Finding the pressure that gives CaO (rock salt) a chosen volume per atom

Using MACE-MPA-0+D3(BJ) in MACE, we look for the pressure that brings the volume per atom of CaO (rock salt) to 12.6 Å³, within 0.1 Å³. Keep in mind that the settings are fixed in advance. Only 0, 4, 8 and 12 GPa can be used.

The search begins with a run at 4 GPa, which gives 13.3 Å³. To correct a value that is too high, we use the fact that pressure lowers the volume per atom. This leads to 12 GPa, and the run gives 12.6 Å³. With this result close enough to 12.6 Å³, the search ends after two runs.